To identify which of 12 crystals of space group C2/m that contain iridium has a maximum zone-centre phonon frequency without LO shift of 197 cm⁻¹ within 7 cm⁻¹, we compute the maximum zone-centre phonon frequency without LO shift of individual candidates sequentially with PET-OMat-S in UPET 0.3.1.

Earlier calculations provide the mean nearest-neighbour distance for every candidate, as summarised in the following table.

```
candidate,mean nearest-neighbour distance (Å)
Sr3Ir2S7,2.5375
NiIr7,2.6999
PdIr4,2.7040
Al5Co2Ir3,2.5232
Co2IrRu,2.5774
Ti4CoIr7,2.6125
NbV2IrO8,1.9720
Co2PtIr,2.5918
Hf4CoIr7,2.6712
Zr4CoIr7,2.6910
Ir3RuSi8,2.4619
Al4Cu5Ir,2.4627
```

As earlier results for crystals of space group C2/m that contain iridium show, candidates whose mean nearest-neighbour distance is larger usually have a maximum zone-centre phonon frequency without LO shift that is lower. The search is steered by this trend. For the first candidate, NiIr7, the calculation yields 207 cm⁻¹. The result being too high, the search proceeds to PdIr4, whose mean nearest-neighbour distance of 2.7040 Å is larger. It returns 200 cm⁻¹. Accordingly, this is the crystal in question, and the search ends here.